Target: a band gap of 0.721 eV for HfSn3O8 (Pmmm), within 0.030 eV. Setting to vary: biaxial strain in the (010) plane. Each value is calculated with PBE in SIESTA. Runs are possible only at 0, +1.5, +3 and +4.5 %.

Starting at 0 % gives 0.974 eV. The first run used the setting at one end of the range, and its value came out too high. Only settings on one side remain, so +1.5 % is next. It gives 0.741 eV. This is within the tolerance. The search ends after two runs.